At which pressure does the lattice parameter c of Nb5CN4 (R-3m) reach 37.8932 Å within 0.0200 Å? Determined by calculations with PBEsol in VASP. Of all settings, only 0, 3, 6 and 9 GPa can be used for runs.

At 9 GPa the value is 37.6833 Å. Current value: too low. Because pressure usually shortens the lattice parameters, the search moves to 3 GPa and obtains 37.8914 Å. That matches 37.8932 Å within tolerance, and the search stops here, after two runs.